One at a time, 15 crystals of space group Cm are calculated with MACE-MPA-0 in MACE until one shows a mean nearest-neighbour distance of 2.3191 Å, within 0.0300 Å. For every candidate the mean atomic mass is already known, as listed below.

```
candidate,mean atomic mass (u)
Ti5GeSnC5,40.9
AlIn2As3,80.2
HfTiSi8C10,28.6
ZnSn5O6,62.9
Ga3InP4,56.0
CdHg3Te2SeS,135.1
TiNbVO6,32.0
In4Se2SCl,85.6
Ga6In2SbAsP6,64.4
InB5As6,51.5
Ge7Sn5,91.8
Ge3Sn,84.1
Mg4Zn3O7,29.0
AlGa5AsP5,50.4
YScIn2N4,52.4
```

Since earlier results for crystals of space group Cm show a higher mean atomic mass mostly going with a larger mean nearest-neighbour distance, the candidates are chosen accordingly.

Calculated first, AlIn2As3 gives 2.5549 Å.

That is too high, so a crystal with a lower mean atomic mass comes next: YScIn2N4, whose mean atomic mass is 52.4 u. It gives 2.3078 Å.

Since this is within the tolerance of the target value, this crystal is the one that was looked for, found after two runs.